Our question concerns AlCoNiPt (Pmmm): what strain along [001] under uniaxial stress brings its uniaxial stress to -1.447 GPa, give or take 0.300 GPa? To find out, we run PBEsol calculations in GPAW. Keep in mind that runs are available only at -2, -1, +1 and +2 %, so the answer has to be one of these values.

At -2 %, where we start, the calculation gives -2.535 GPa.

Our current result is too low, and we know that more stretching needs more tensile stress. This tells us which side of the range to search, and the next run, with -1 %, gives -1.254 GPa. This lies within the tolerance of the target, so the search ends here.